### Screening crystals that contain carbon by band gap

Target: a band gap of 1.44 eV, within 0.20 eV. Candidates: 9 crystals that contain carbon. Each is calculated in turn with evGW0@r2SCAN, using VASP. Relaxation of the structures was done first, with HSE06. For all candidates, the mean atomic mass is already available:

| candidate | structure | mean atomic mass (u) |
|---|---|---|
| ZrHf2SiC4 | P3m1 | 65.5 |
| MgZn3C4N8 | R-3m | 23.8 |
| SiC | P6_3mc | 20.0 |
| MgZnC2N4 | P2/m | 21.2 |
| Mg3ZnC4N8 | R-3m | 18.6 |
| SiC2N4 | Pn-3m | 15.4 |
| ZnCN2 | R-3m | 26.4 |
| Mg2C | antifluorite | 20.2 |
| MgCN2 | R-3m | 16.1 |

Earlier results for crystals that contain carbon show that those with a higher mean atomic mass mostly have a smaller band gap. This guides the choice. SiC is calculated first and gives 2.93 eV. The value exceeds the target, so the choice moves to a higher mean atomic mass. MgZn3C4N8 (23.8 u) gives 4.27 eV. MgZn3C4N8 does not follow the guide, as its result moved away from the target. So more than mean atomic mass matters, and the search continues. To lower the result, the next crystal has a higher mean atomic mass: ZrHf2SiC4, 65.5 u, giving 1.56 eV. With this result the target 1.44 eV is met, and this crystal is the answer.